The question was which of 8 crystals that contain silicon had an extinction coefficient at 193 nm of 0.75, within 0.08. It was answered by mBJ calculations in VASP, one candidate after another. Relaxed structures were taken from prior HSE06 calculations. The table below lists the minimum direct gap of the candidates, taken from earlier calculations.

```
candidate                  minimum direct gap (eV)
FeSi (P2_13)                                  0.40
GeSiO3 (cubic perovskite)                     3.32
SiGeO4 (I-4)                                  7.79
ZnSiN2 (Pna2_1)                               4.78
SiC (P3m1)                                    3.88
MgSiO3 (R-3)                                  8.31
CdCu2SiTe4 (I-42m)                            0.98
SiC (zinc blende)                             5.54
```

Candidates were chosen using a trend seen in earlier results for crystals that contain silicon, where a larger minimum direct gap mostly came with a lower extinction coefficient at 193 nm.

The first calculation, for GeSiO3, gave an extinction coefficient at 193 nm of 1.59. Being too high, this pointed to a crystal with a larger minimum direct gap. The choice was SiC (zinc blende), with 5.54 eV, and it gave 0.64. A linear estimate from the last two results placed the target near a minimum direct gap of 5.28 eV. The closest remaining candidate was ZnSiN2, at 4.78 eV, which gave 0.30. Contrary to the rule of thumb, ZnSiN2 took the value further from the target. The minimum direct gap alone did not decide the outcome, and the search went on. Being too low, this pointed to a crystal with a smaller minimum direct gap. The choice was SiC (P3m1), with 3.88 eV, and it gave 0.72. This crystal met the target of 0.75 and was therefore the one sought.